**Finding the biaxial strain in the (001) plane that gives Ni2CuSn (Ama2) a target in-plane stress**

We want to find the biaxial strain in the (001) plane at which Ni2CuSn (Ama2) has an in-plane stress of 3.0 GPa, to within 0.6 GPa, using PET-MAD-S 1.6 in UPET. The calculations can only be carried out at -2.4, -1.2, +1.2 and +2.4 %, so the answer has to come from among these settings.

A first run at −2.4 % comes out at −5.6 GPa.
Our current value is too low. Physics points the way here: more stretching needs more tensile stress. Following that, we moved to −1.2 % and obtained −3.0 GPa.
The linear estimate from the last two runs is about +1.6 %. The closest setting we can use is +1.2 %, which yields 3.1 GPa.
The result is within the tolerance, which completes the search after three runs.